This entry searches for the biaxial strain in the (010) plane at which Y2SiGeO7 (Cm) has a density of 4.278 g/cm³, within 0.006 g/cm³. All runs use MACE-MPA-0 in MACE 0.3.16. Runs are available only at -1.5, -0.75, 0, +0.75 and +1.5 %.

The first run is at +0.75 %. It gives 4.191 g/cm³. The value is too low, and stretching a crystal usually lowers its density. So -0.75 % comes next. It gives 4.246 g/cm³. By a straight line through the last two results, the target lies near -1.62 %. So the next run is at -1.5 %. It gives 4.275 g/cm³. The run at -1.5 % gives 4.275 g/cm³, which meets the target. Total: three runs.